We have 12 crystals that contain silver and want one whose minimum direct gap is 1.46 eV, plus or minus 0.08 eV. One candidate at a time, we calculate it with rSCAN in GPAW 26.7.0. Here's the mean atomic mass of each candidate, known before we start.

| candidate | structure | mean atomic mass (u) |
|---|---|---|
| ScAgF4 | R-3m | 38 |
| SrAg2Te2 | P-3m1 | 112 |
| Ag2Se | Pn-3m | 98 |
| NaAgBrCl | R3m | 62 |
| Li7AgO4 | P-43m | 18 |
| AgCl | zinc blende | 72 |
| AgPO3 | R3m | 37 |
| Ag2GeS3 | Cmc2_1 | 64 |
| SrAg2Se2 | P-3m1 | 92 |
| Ag2O | Pn-3m | 77 |
| NaAgIBr | R3m | 84 |
| SrAg2S2 | P-3m1 | 73 |

Earlier results for crystals that contain silver show that those with a higher mean atomic mass mostly have a smaller minimum direct gap. That gives us a way to choose the next candidate.

The first candidate is Ag2O, which gives 0.23 eV.

The result is below the target, so we pick a crystal with a lower mean atomic mass, namely ScAgF4 at 38 u, and get 2.98 eV.

Fitting a straight line through the last two results gives a mean atomic mass near 60 u. We pick NaAgBrCl, at 62 u, the nearest one left, and get 2.93 eV.

The value is above the target, so we move to SrAg2S2, with its higher mean atomic mass of 73 u. It gives 1.23 eV.

If we draw a straight line through the last two points, the target sits at a mean atomic mass near 72 u. The closest remaining candidate is AgCl, at 72 u, which gives 1.58 eV.

So where does that leave us? Going by the results so far and the rule we used to steer the search, the crystal we want should have a mean atomic mass somewhere between 72 u and 73 u. None of the candidates we haven't tried yet falls in that window. The closest we got was AgCl, at 1.58 eV, so after five runs this is where the search ends without a match.